**Adjusting biaxial strain in its plane to reach a target work function for HfSnSe4 (single layer)**

This section describes a search for the biaxial strain in its plane at which the calculated work function of HfSnSe4 (single layer) equals 5.88 eV within 0.01 eV. All runs used PBE as implemented in CP2K 2026.2. The crystal structures had previously been relaxed with PBEsol. Runs are available at -1, -0.5, 0, +0.5 and +1 % and at no other settings.

Starting at +0.5 %, we obtain 5.83 eV. Since the first value is below the target and its dependence on the setting is not yet known, a second run at -0.5 % was made. The result is 5.73 eV. A straight line through the last two runs reaches the target at about +1.00 %. The nearest available setting is +1 %, which gives 5.88 eV. With the target of 5.88 eV now matched within the tolerance, the search ends after three runs.